Screening crystals that contain aluminium by effective hole mass

Task: find, among 11 crystals that contain aluminium, a crystal whose effective hole mass is 2.702 mₑ (tolerance 0.080 mₑ). Method: SCAN, program: VASP 6.6.1, one candidate per run. Before these calculations, the structures were relaxed with PBEsol. Previous calculations provide the band gap of all candidates. They are collected in the following table.

\begin{tabular}{lrr}
\hline
candidate & structure & band gap (eV) \\
\hline
ZnAlInO4 & R3m & 2.304 \\
AlInO3 & R3c & 3.028 \\
Sc2AlInO6 & R3 & 4.159 \\
Al6Sb5As & Cm & 1.242 \\
AlGa5As6 & P31m & 0.861 \\
AlGa3In2N6 & Cm & 1.262 \\
AlGaInP3 & Pmm2 & 1.602 \\
ScAlGaN3 & P3m1 & 1.794 \\
Al2In4SbP5 & Pm & 0.601 \\
AlBN2 & Pmc2\_1 & 4.557 \\
Al2GaIn2Sb5 & Cm & 0.503 \\
\hline
\end{tabular}

The choice is guided by earlier results for crystals that contain aluminium: in these, a larger band gap mostly comes with a larger effective hole mass.

1. First candidate: ZnAlInO4, with 2.249 mₑ.
2. To raise the result, AlInO3 is taken next, with a larger band gap of 3.028 eV. It gives 2.748 mₑ.

The tolerance is met, and the search ends with this crystal.